We search for the biaxial strain in the (0001) plane that sets the band gap of Si3Ge3N8 (R3) to 4.63 eV within 0.02 eV. Each run uses HSE06@PBE in GPAW. All structures had been relaxed with PBE before these calculations. Calculations are available only at -3.6, -2.4, -1.2 and 0 %.

Our first run uses 0 % and returns 4.33 eV. The first run used a setting at one end of the range and gave a value that is too low. Only settings on one side remain. The next run therefore uses −1.2 %, which gives 4.49 eV. We draw a straight line through the last two results. It reaches the target at about −2.2 %. At −2.4 %, the nearest option, we obtain 4.59 eV. The direction is correct and the distance is not yet sufficient. A run at −3.6 % returns 4.64 eV. This is within the tolerance, so no further run is needed. Interpolating the runs, we estimate that −3.36 % would give exactly 4.63 eV.

The runs described above are collected below in the order performed.

<table>
<tr><th>strain (%)</th><th>band gap (eV)</th></tr>
<tr><td>0</td><td>4.33</td></tr>
<tr><td>−1.2</td><td>4.49</td></tr>
<tr><td>−2.4</td><td>4.59</td></tr>
<tr><td>−3.6</td><td>4.64</td></tr>
</table>